Which of 12 crystals that contain nitrogen has a density of 5.0 g/cm³, within 0.1 g/cm³? We calculate the density for one candidate at a time, with GFN1-xTB in tblite 0.8.0.

We already know the mean atomic mass of all candidates. Here it is.

```
candidate  structure  mean atomic mass (u)
Al8As4P3N        R3m                    39
B2PN           P-4m2                    17
Ga4As2PN          Pm                    59
HfTi3C3N         R3m                    47
Ti7MoN8         P2/m                    34
TiN        NiAs type                    31
AlIn3As3N       P3m1                    76
B6AsN5         P-62m                    17
AlB5N6         P-62m                    14
B3P2N           Imm2                    18
In4As2PN       P-42m                    82
B5P3N2           R3m                    17
```

Earlier results for crystals that contain nitrogen show a pattern. Those with a higher mean atomic mass mostly have a higher density. This guides the choice of the next candidate.

1. We start with B6AsN5. The result is 3.0 g/cm³.
2. That falls short. Next is HfTi3C3N, whose mean atomic mass is higher at 47 u. The calculation yields 7.6 g/cm³.
3. Draw a straight line through the last two points. It reaches the target at a mean atomic mass of roughly 30 u. TiN, at 31 u, is the closest match left. It gives 5.3 g/cm³.
4. To bring the value down, we need a lower mean atomic mass. B3P2N has 18 u and gives 3.1 g/cm³.

The search has not found the crystal it was after. Its mean atomic mass should be between 18 u and 31 u, judging by the results so far and by the rule that steered the search. None of the candidates not yet tried lies there. The nearest result was for TiN, at 5.3 g/cm³.